This section determines the strain along [010] under uniaxial stress at which HgSnTeSe (Pmm2) attains a Fermi velocity of 6.854 ×10⁵ m/s, with a tolerance of 0.010 ×10⁵ m/s. All runs use rSCAN in VASP 6.6.1. Only the settings 0, +1.5, +3 and +4.5 % can be computed.

At 0 %, the calculation yields 7.147 ×10⁵ m/s. With the first run at the edge of the range and its value too high, one side of the range is closed. The next run is at +1.5 %. Its value is 7.035 ×10⁵ m/s.

A straight line through the last two runs reaches the target at about +3.9 %. The nearest available setting is +4.5 %, and it gives 6.848 ×10⁵ m/s. The result falls within the tolerance around the target. The search is complete after three runs.